We have 10 crystals that contain oxygen. We want one whose entropy at 298 K is 19.58 J/(K·mol of atoms), give or take 0.30 J/(K·mol of atoms). Candidates are calculated one by one with PET-OMAD-S in UPET 0.3.1. The mean atomic mass is already known for every candidate. It is listed below.

```
candidate         mean atomic mass (u)
AlPO4 (I-4)                         20
RbLaO2 (R-3m)                       64
InHO2 (Pmn2_1)                      37
SiO2 (I-42d)                        20
GeO2 (I-42d)                        35
ZnCO3 (R-3c)                        25
CO2 (P4_32_12)                      15
KNbO2 (P6_3/mmc)                    41
CaTiO3 (R-3)                        27
Al3GaO6 (R3)                        25
```

In crystals that contain oxygen, mean atomic mass and entropy at 298 K mostly move together. Those with a higher mean atomic mass tend to have a higher entropy at 298 K. We choose with this in mind. We begin with InHO2. It gives 15.38 J/(K·mol of atoms). Too low. The next candidate should have a higher mean atomic mass. We take KNbO2 (41 u), which gives 19.58 J/(K·mol of atoms). That is the crystal we wanted. It took two runs.